Selecting among crystals that contain aluminium by formation energy

We seek, among 11 crystals that contain aluminium, a crystal whose formation energy equals −1.621 eV/atom to within 0.100 eV/atom, calculating the formation energy of each candidate in turn with MACE 0.3.16 using MACE-MPA-0.

Previous calculations have established the volume per atom for each candidate, and the table that follows gathers these results.

```
candidate            structure  volume per atom (Å³)
Al2InP3                     Cm                 22.60
Al4Cu3                    C2/m                 14.00
Ti5Al2C3                  R-3m                 13.16
NdAlO3        cubic perovskite                 10.76
TaAl12                    Im-3                 16.83
La3Al4BiO12              Im-3m                 11.11
AlAuSe2                  P-3m1                 20.67
ScAl3Ga2B2N8                Cm                  9.94
Al5Cd                     P2/m                 17.62
Ti2AlCo                 P4/mmm                 14.42
YSc4AlN6                  P4mm                 11.78
```

For crystals that contain aluminium, earlier results show that the volume per atom and the formation energy mostly rise together, with a larger volume per atom usually coinciding with a higher formation energy, and the search made use of this.

The search starts with Al5Cd, for which the calculation gives 0.080 eV/atom. Too high a result leads next to YSc4AlN6, whose volume per atom of 11.78 Å³ is smaller, and the calculation gives −1.669 eV/atom. The crystal thus satisfies the requirement, and the search concluded after two runs.